## Pressure as a handle on the Fermi velocity of Rh (fcc)

Here's the question: at which pressure does the Fermi velocity of Rh (fcc) reach 6.65 ×10⁵ m/s, to within 0.02 ×10⁵ m/s? We answer it with LDA calculations in VASP 6.6.1. Before guessing, remember that the setting can only be 0, 4, 8 and 12 GPa, because those are the runs we are able to do.

Our first run is at 0 GPa, and it returns 6.44 ×10⁵ m/s. Look at where we started: an end of the range, and the value was already too low. Only one direction is left, so we go to 8 GPa, which gives 6.66 ×10⁵ m/s. Here the result is inside the tolerance, and the search is done after two runs. To get exactly 6.65 ×10⁵ m/s, interpolation between the runs suggests about 7.64 GPa.